## Selection of a crystal with a target maximum atomic spin moment from films with (010) faces

Which of 10 films with (010) faces has a maximum atomic spin moment of 7.359 μB, within 0.100 μB? The candidates are calculated one by one with PBEsol in the unnamed code.

The density of states near the Fermi level of each candidate is known from earlier calculations and is listed below.

```
candidate	crystal structure	film	DOS within 0.2 eV of the Fermi level (states/eV per atom)
Co2CuAg(010)	Cm	7.7 Å	1.0
VMnB2(010)	Amm2	6.0 Å	0.7
AlFeCo(010)	–	8 Å, Al at the surface	0.8
MnCrAs2(010)	–	12 Å, Cr at the surface	0.7
ScMnNi2P2(010)	Pmc2_1	20.6 Å	0.6
VWMo3C5(010)	–	14 Å, V at the surface	0.4
Al6CoNiRu4(010)	Cmmm	12.4 Å	0.7
GdY5(010)	Amm2	3.6 Å	2.9
CrIn2TeO8(010)	Cmmm	6.9 Å	0.3
Hf2V2SO7(010)	–	13 Å, S at the surface	0.5
```

For films with (010) faces, earlier results indicate that the maximum atomic spin moment is mostly larger where the density of states near the Fermi level is higher. The choice of the next candidate follows this.

The search begins with MnCrAs2(010), which gives 2.549 μB. The result lies below the target. Moving to a higher density of states near the Fermi level, the next candidate is GdY5(010), at 2.9 states/eV per atom, and it gives 7.329 μB. This crystal is therefore the one sought, and the search ends.